A screen of crystals of space group C2/m by density of states near the Fermi level

Which of 12 crystals of space group C2/m had a density of states near the Fermi level of 0.214 states/eV per atom, within 0.030 states/eV per atom? The density of states near the Fermi level was calculated for one candidate at a time with MS2 in VASP. The structures used here had first been relaxed with PBEsol. Each candidate's mean atomic mass was already available and is listed below.

| candidate | mean atomic mass (u) |
|---|---|
| CoCu5 | 62.78 |
| CrMoB8 | 23.44 |
| MoP2 | 52.63 |
| WP2 | 81.93 |
| Nb2W5 | 157.86 |
| Hf2Nb3C2N3 | 70.17 |
| Zr2NbV2Re | 93.91 |
| CoPd5 | 98.51 |
| Cu3AuSn4 | 107.81 |
| In4Au | 131.25 |
| CoNi5 | 58.73 |
| HfTa4C5 | 96.23 |

The choice of candidates drew on a pattern seen earlier in crystals of space group C2/m: where the mean atomic mass was higher, the density of states near the Fermi level was mostly higher as well.

1. First came In4Au, and its density of states near the Fermi level turned out to be 0.390 states/eV per atom.
2. With the result too high, the next pick was CoPd5, whose mean atomic mass was lower at 98.51 u. It gave 1.101 states/eV per atom.
3. The value for CoPd5 ended up further from the target, so the mean atomic mass evidently did not settle everything. The search proceeded. With the result too high, the next pick was MoP2, whose mean atomic mass was lower at 52.63 u. It gave 0.201 states/eV per atom.

With that result, the search had found its crystal after three runs.